**The transverse speed of sound of crystals of three elements: locating a chosen value**

Here 11 crystals of three elements are searched for a transverse speed of sound of 2.67 km/s, within 0.09 km/s, with one candidate at a time calculated by SevenNet-0 in SevenNet 0.13.0. For every candidate the mean atomic mass is already known, as listed below.

```
candidate  structure  mean atomic mass (u)
MnInNi2        Pm-3m                 71.79
Zr3HfN4       P4/mmm                 63.52
RbTa2O5         Cmmm                 65.92
MnInNi2     P4_2/mmc                 71.79
Zr3NiSi4          Pm                 55.59
Nb2SiC          R-3m                 56.48
Si7SnC8           Pm                 25.71
Al3InO6         C2/m                 29.18
VMn2Sn       Heusler                 69.88
LiBiO3          R-3c                 52.78
Ta3V2N5        P-6m2                 71.48
```

Among crystals of three elements, a higher mean atomic mass has mostly gone with a lower transverse speed of sound in earlier results, and this guides the search. The search starts with Si7SnC8, which gives 5.43 km/s. That is too high, so a crystal with a higher mean atomic mass comes next: VMn2Sn, whose mean atomic mass is 69.88 u. It gives 2.68 km/s. Since this is within the tolerance of the target value, this crystal is the one that was looked for, found after two runs.